We sought the share of As replaced by P at which the volume per atom of Ca3AsN (Pnma) reached 20.459 Å³ to within 0.030 Å³, using PBEsol calculations in Quantum ESPRESSO 7.5. Only the settings 0, 25, 50, 75 and 100 % were accessible to the calculations.

The first run, at 100 %, gave 20.344 Å³. Because the first run, at an extreme setting, already gave a value that was too low, the search could only move in one direction. 50 % came next and gave 20.601 Å³. A straight line through the last two runs reached the target at about 78 %. The nearest available setting was 75 %, which gave 20.474 Å³. This met the target of 20.459 Å³ within the tolerance after three runs in total.

The runs are listed below in the order in which they were done.

```json
[
  {"share replaced (%)": 100, "volume per atom (Å³)": 20.344},
  {"share replaced (%)": 50, "volume per atom (Å³)": 20.601},
  {"share replaced (%)": 75, "volume per atom (Å³)": 20.474}
]
```